Among 11 crystals that contain indium, we look for one with a formation energy of -0.367 eV/atom, to within 0.050 eV/atom. Each candidate is calculated in turn, with PET-MAD-S 1.6 in UPET 0.3.1. Here are the candidates with their known mean atomic mass:

```
candidate      structure  mean atomic mass (u)
Al2In2AsP3          Pmm2                 56.43
AlInAsP              R3m                 61.92
Ba3Zr3In2N2        P-4m2                 94.33
InBBi2               R3m                135.90
GaInTeS2              Cc                 75.25
Sc3InB2N6             C2                 29.61
In7Sn              P-6m2                115.31
In4BAs2N3            R3m                 66.20
Ti4InSbC2          P-6m2                 56.51
GaInF6               R-3                 37.32
Al2Ga3InAs4P2         Pm                 61.63
```

We can use a trend from earlier results. For crystals that contain indium, the formation energy is mostly higher where the mean atomic mass is higher.

First up is GaInTeS2, with a formation energy of -0.697 eV/atom. Since the result is below the target, we pick Ba3Zr3In2N2, with a higher mean atomic mass of 94.33 u. Result: -0.497 eV/atom. By a linear estimate, the target should sit at a mean atomic mass near 106.73 u. So we try In7Sn, whose mean atomic mass of 115.31 u is closest, and obtain 0.042 eV/atom. Let's close this search. Our rule and the runs so far tell us the right crystal should sit between 94.33 u and 115.31 u in mean atomic mass. There is no remaining candidate in that interval. Of everything we computed, Ba3Zr3In2N2 came closest, with -0.497 eV/atom.